This section looks for the biaxial strain in the (001) plane that brings the density of SiO2 (C222_1) to 2.044 g/cm³ within 0.004 g/cm³. Each run is a MACE-MPA-0 calculation in MACE. The settings we are able to run are -0.75, 0, +0.75 and +1.5 %, and no others.

Our starting point is 0 %, with a result of 2.105 g/cm³. We know that stretching a crystal usually lowers its density. With the current value too high, that points towards +0.75 %, and the run there gives 2.075 g/cm³.

A straight line through the last two runs reaches the target at about +1.53 %. The nearest setting available is +1.5 %, which gives 2.045 g/cm³. This is within the tolerance of the target, so the search stops here.

For reference, here are all of the runs in the order they were carried out.

| strain (%) | density (g/cm³) |
|---|---|
| 0 | 2.105 |
| 0.75 | 2.075 |
| 1.5 | 2.045 |